Tuning the minimum direct gap of Ga3InO6 (Cm) by biaxial strain in the (001) plane

At which biaxial strain in the (001) plane does the minimum direct gap of Ga3InO6 (Cm) come to 1.440 eV, within 0.030 eV? The question is addressed by calculations with PBE, carried out in VASP. Because the runs were restricted to 0, +1.5, +3 and +4.5 %, intermediate settings are not considered here.

The first run, at 0 %, gives 1.666 eV. Because the opening run at the extreme end of the range already produced a value above the target, the search could move in one direction only. At +3 % the result was 1.226 eV. Drawing a straight line through the two most recent results puts the target near +1.5 %. The closest setting that can be used, +1.5 %, yields 1.454 eV. This lies within the tolerance, and the search ends.

In order of execution, the runs are summarized in the table below.

```
strain (%)	minimum direct gap (eV)
0	1.666
3	1.226
1.5	1.454
```